**Screening crystals of space group Pna2_1 for a target band gap**

The task is to find, among 11 crystals of space group Pna2_1, one whose band gap is 7.18 eV, within 0.30 eV. I calculate candidates one by one with PBE in CP2K. Earlier calculations give the mean nearest-neighbour distance for each candidate, listed below.

| candidate | mean nearest-neighbour distance (Å) |
|---|---|
| CdSb2 | 2.8537 |
| GeO2 | 1.7696 |
| VWC | 2.0367 |
| CdAs2 | 2.5307 |
| SiO2 | 1.6268 |
| WMoC | 2.0995 |
| SnO2 | 1.9723 |
| TiWC | 2.1045 |
| CdP2 | 2.3228 |
| CO2 | 1.3951 |
| GaInN2 | 2.0298 |

Among crystals of space group Pna2_1, a larger mean nearest-neighbour distance mostly goes with a smaller band gap, according to earlier results. That guides which candidate I try.

1. My first calculation is for SiO2 and gives 6.26 eV.
2. The value is too low. Next is CO2, with a smaller mean nearest-neighbour distance of 1.3951 Å, and it gives 7.34 eV.

This meets the target 7.18 eV within the tolerance, and the search ends with this crystal.